At which biaxial strain in the (010) plane does the volume per atom of Bi4PIO4 (C2/m) come to 18.98 Å³, within 0.05 Å³? Calculations with PBEsol in GPAW 26.7.0 answer this. No values are stored for settings other than -2, -1, 0, +1 and +2 %.

A first calculation at 0 % yields 19.26 Å³. It is known that stretching a crystal usually gives it more volume. With the current value too high, the next setting is -2 %, and it gives 18.75 Å³. A linear estimate from the previous two runs gives about -1.1 %. Next comes -1 %, the nearest available setting, with 19.00 Å³. That result is close enough to 18.98 Å³, and the search stops after three runs.

Below is a record of each run described so far, listed in the order in which it was carried out.

\begin{tabular}{lr}
\hline
strain (\%) & volume per atom (Å³) \\
\hline
0 & 19.26 \\
-2 & 18.75 \\
-1 & 19.00 \\
\hline
\end{tabular}